We want the pressure that brings the transverse speed of sound of CaS (rock salt) to 4.086 km/s, allowing 0.006 km/s either way. Calculations with PBEsol in VASP settle this. The workflow supports runs at 0, 1, 2, 3 and 4 GPa and at no other settings.

The first run, at 0 GPa, gives 3.960 km/s. A first run at the outermost setting gave a value that was too low. The only way to go from there is toward the other end, so we tried 1 GPa next and got 3.995 km/s. A linear estimate based on the last two runs gives about 3.6 GPa. The closest available choice is 4 GPa, which yields 4.083 km/s. This meets the target of 4.086 km/s within the tolerance, so no further runs are needed.